### Searching crystals that contain phosphorus for a wanted longitudinal speed of sound

The question was which of these 11 crystals that contain phosphorus has a longitudinal speed of sound of 7.8 km/s, give or take 0.1 km/s. I ran the candidates one by one with MACE-MPA-0 in MACE.

Earlier calculations give the mean nearest-neighbour distance for each candidate:

\begin{tabular}{lrr}
\hline
candidate & structure & mean nearest-neighbour distance (Å) \\
\hline
Al5GaP3N3 & P3m1 & 2.05 \\
Mg2Ge2As3P & C2 & 2.45 \\
AlInP6O18 & P1 & 1.56 \\
NbVPC & R3m & 2.21 \\
SrCd2P2 & P-3m1 & 2.76 \\
PtP2 & C2/c & 2.26 \\
NbP4 & P4/mmm & 2.28 \\
CoMoP2 & P-3m1 & 2.29 \\
Al3BAs2P2 & Pmm2 & 2.30 \\
GaP & zinc blende & 2.38 \\
Zr5Bi3P & P6\_3/mcm & 2.86 \\
\hline
\end{tabular}

Earlier results help here. For crystals that contain phosphorus, those with a larger mean nearest-neighbour distance mostly show a lower longitudinal speed of sound. So the mean nearest-neighbour distance guides the search. First up was NbP4. The result was 7.1 km/s. Too low. Next was Al5GaP3N3, with a smaller mean nearest-neighbour distance of 2.05 Å. The result was 7.8 km/s. That matches 7.8 km/s within the tolerance. This is the one. It took two runs.